**Ta4Nb3C7 (R-3m): choice of biaxial strain in the (0001) plane for a target mean nearest-neighbour distance**

At what biaxial strain in the (0001) plane does the mean nearest-neighbour distance of Ta4Nb3C7 (R-3m) reach 2.218 Å, within 0.002 Å? Calculations with PET-OMat-S in UPET answer this. Only -2, -1, 0, +1 and +2 % can be used as settings.

The first run, at 0 %, gives 2.233 Å.
The value so far is too high. It is known that stretching a crystal usually moves its atoms apart. The next setting is therefore −2 %. It gives 2.218 Å.
The result meets the target within the tolerance. No further runs are needed.